# Biaxial strain in the (010) plane and the volume per atom of TiBr2F2 (Cmmm)

This section asks one question. What biaxial strain in the (010) plane gives TiBr2F2 (Cmmm) a volume per atom of 22.897 Å³, within 0.080 Å³? Runs with PET-OMAD-S+D3(BJ) in UPET 0.3.1 settle it. We can compute results at -2, -1, 0, +1 and +2 %, and at no other setting.

The search begins at 0 %, with a result of 23.258 Å³. A value that is too high calls for a change of setting. Since stretching a crystal usually gives it more volume, the change went toward −1 %. This gave 22.848 Å³. This is within the tolerance, and the search ends. The runs suggest, by interpolation, that 22.897 Å³ is reached exactly at about −0.88 %.